The 16 films that contain selenium are searched for a surface energy of 0.221 J/m², within 0.010 J/m², by calculating one candidate at a time with PBE in the unnamed code. Earlier calculations provide the mean nearest-neighbour distance of every candidate, listed below.

| candidate | crystal structure | film | mean nearest-neighbour distance (Å) |
|---|---|---|---|
| Cd5Te4Se(010) | R3m | 6.9 Å | 2.76 |
| SnPbSe2(11-20) | R-3m | 4.3 Å | 2.79 |
| Sn4PbTe4Se(110) | I4mm | 9.6 Å | 2.98 |
| ZnSe(110) | zinc blende | 14.2 Å | 2.45 |
| Fe3Se4(010) | C2/m | 6.8 Å | 2.31 |
| AgSe(110) | zinc blende | 19.0 Å | 2.55 |
| ZnCd2Se2S(100) | I-4m2 | 10.5 Å | 2.50 |
| Hg5Te3Se2(11-20) | R3m | 4.6 Å | 2.70 |
| MgZnSe2(11-20) | R3m | 4.1 Å | 2.43 |
| Ti2SeS(100) | Imm2 | 6.7 Å | 2.47 |
| AlAgSe2(110) | I-42d | 10.7 Å | 2.44 |
| Cd4SeS3(11-20) | P3m1 | 6.4 Å | 2.52 |
| Mg3HgSeS3(11-20) | P3m1 | 6.2 Å | 2.44 |
| ZnCdTeSe(11-20) | R3m | 19.7 Å | 2.56 |
| NaLaSeO(11-20) | R3m | 16.0 Å | 2.47 |
| Cd2TeSe(11-20) | R3m | 6.8 Å | 2.68 |

The choice is guided by earlier results for films that contain selenium: where the mean nearest-neighbour distance is larger, the surface energy is mostly lower.

For ZnSe(110), the first candidate, the surface energy is 0.314 J/m². Since the value is too high, the search moves to a larger mean nearest-neighbour distance: ZnCd2Se2S(100) (2.50 Å), giving 0.307 J/m². Too high, hence a larger mean nearest-neighbour distance. AgSe(110), at 2.55 Å, gives 0.243 J/m². The last two results, joined by a straight line, reach the target at a mean nearest-neighbour distance of about 2.57 Å. Of the remaining crystals, ZnCdTeSe(11-20) with 2.56 Å is closest. It gives 0.253 J/m². Contrary to the rule of thumb, the value for ZnCdTeSe(11-20) departs from the target. Other factors than mean nearest-neighbour distance matter, and the search goes on. To bring the value down, Cd2TeSe(11-20) with a larger mean nearest-neighbour distance (2.68 Å) is calculated next: 0.233 J/m². A linear estimate from the last two results places the target near a mean nearest-neighbour distance of 2.75 Å. The closest remaining candidate is Cd5Te4Se(010), at 2.76 Å, giving 0.219 J/m². The value falls inside the tolerance, so the search stops with this crystal.